## Finding the biaxial strain in the (001) plane that gives MgO2 (Pa-3) a target maximum zone-centre phonon frequency without LO shift

We look for the biaxial strain in the (001) plane at which MgO2 (Pa-3) has a maximum zone-centre phonon frequency without LO shift of 911.01 cm⁻¹, within 0.50 cm⁻¹, using PBEsol calculations in the unnamed code. Calculations are available only at the following settings: -1.5, -1, -0.5 and 0 %.

We start at −1.5 % and obtain 914.75 cm⁻¹. Starting at an extreme setting gave a value above the target. The remaining candidates therefore all lie on one side, and −1 % is tried next. The result is 911.21 cm⁻¹. This lies within the tolerance of the target, so the search ends after two runs.